At what pressure does the volume per atom of VGaS4 (Cmmm) come to 18.2 Å³, within 0.1 Å³? To find out, calculations were run with PBEsol in VASP. Calculations are available only at the settings 0, 2.5, 5, 7.5 and 10 GPa.

The first run, at 7.5 GPa, gives 17.0 Å³.
It is established that pressure lowers the volume per atom. Since the value so far is too low, the search moved to 5 GPa, where the calculation gave 17.3 Å³.
The last two results, joined by a straight line, point to about -2.5 GPa. Since the nearest available setting is 0 GPa, the next run is made there. It gives 18.3 Å³.
This is close enough to the target of 18.2 Å³, and the search stops.

All of the runs described so far are collected in the following table in the order in which they were made.

```
pressure (GPa)  volume per atom (Å³)
7.5                             17.0
5                               17.3
0                               18.3
```